The question was at which biaxial strain in the (001) plane the strain normal to the plane of CuAgHgI4 (P222) reaches -1.277 %, within 0.300 %. I answered it with PET-MAD-S 1.6 calculations in UPET 0.3.1. Runs are possible at -2, -1, +1 and +2 % and at no setting in between.

At +2 %, the first result was -2.648 %. With the current value too low, and given that a crystal that is stretched in a plane usually gets thinner across it, the sensible next step was -1 %. It produced 1.595 %. A linear estimate from the last two runs gives about +1.0 %. Running at +1 %, the nearest setting available, gave -1.320 %. That was close enough, so the search ended after three runs.